The question is at which strain along [0001] under uniaxial stress the volume per atom of AlGa5N6 (R3) reaches 11.636 Å³, within 0.010 Å³. We answer it with PBE calculations in VASP. Only -1.6, -0.8, 0, +0.8 and +1.6 % are possible settings for a run here.

Run one, at 0 %: 11.571 Å³.

We are too low at the moment. We know that stretching a crystal usually gives it more volume. That points to +1.6 %, which gives 11.692 Å³.

The linear estimate from the last two runs is about +0.86 %. The nearest setting we can use is +0.8 %: 11.631 Å³.

That is inside the tolerance. No further runs are needed.